Calculations with PBEsol in Quantum ESPRESSO are run on 9 crystals of space group Pm-3m that contain bromine, one after the other, until one has a longitudinal speed of sound of 2.320 km/s within 0.050 km/s.

For each candidate, the mean nearest-neighbour distance from earlier calculations is shown in the table.

```
candidate  mean nearest-neighbour distance (Å)
K4BrF3                                  2.8939
Na3LiBr4                                2.9142
CsRb3Br4                                3.4731
Rb4IBr3                                 3.4881
Li4I3Br                                 2.9000
Rb3KBr4                                 3.3868
Cs3LiBr4                                3.4882
Sr3AsBr3                                3.0891
Rb4I3Br                                 3.5986
```

Among crystals of space group Pm-3m that contain bromine, earlier results link a larger mean nearest-neighbour distance to a lower longitudinal speed of sound in most cases. We use this to choose.

A first calculation on K4BrF3 gives 4.039 km/s. The result exceeds the target. We move to Rb4I3Br, with a larger mean nearest-neighbour distance of 3.5986 Å, and get 2.311 km/s. This meets the target of 2.320 km/s. The search ends here.